Calculations with LDA, run in GPAW 26.7.0, are used to find the thickness of a film with (11-20) faces that brings the band gap of MgZnSeS (P3m1) to 2.9 eV, allowing 0.1 eV either way. The crystal structures had already been relaxed with PBE before these calculations were made. The choice is limited, as the calculations can be carried out only at 4, 8.1, 12.1 and 16.1 Å.

A first calculation at 12.1 Å comes out at 2.1 eV. This is below the target, but one run alone cannot say in which direction to move. A second run at 8.1 Å gives 2.4 eV. The direction was right but the step too short, so the next run goes further, to 4 Å, and yields 2.9 eV. Close enough to the target of 2.9 eV, that result ends the search.